This search looked for a crystal among 11 crystals that contain indium with a Fermi velocity of 1.91 ×10⁵ m/s, within 0.30 ×10⁵ m/s. The Fermi velocity was computed one candidate at a time, with AM05 in VASP 6.6.1.

For each candidate, the mean nearest-neighbour distance was known from earlier calculations. The values were as follows.

| candidate | mean nearest-neighbour distance (Å) |
|---|---|
| In2CO (P3m1) | 2.19 |
| InCuO2 (P3m1) | 2.06 |
| In2Cu (P4/mmm) | 2.73 |
| InAu2 (I4/mmm) | 2.82 |
| InCuAgRu (Pmmm) | 2.71 |
| MgIn (P4/mmm) | 3.14 |
| InIr (CsCl type) | 2.78 |
| AlInP2 (R-3m) | 2.58 |
| InPbS2 (P4/mmm) | 2.89 |
| ZrInCN (P4/mmm) | 2.29 |
| InGe (zinc blende) | 2.66 |

For crystals that contain indium, earlier results had shown that a larger mean nearest-neighbour distance mostly went with a higher Fermi velocity. The next candidate was chosen with this in mind.

I started with ZrInCN, which gave 7.49 ×10⁵ m/s. This was too high, so a crystal with a smaller mean nearest-neighbour distance was chosen next: InCuO2, whose mean nearest-neighbour distance was 2.06 Å. It gave 1.93 ×10⁵ m/s. This crystal was therefore the one sought, found after two runs.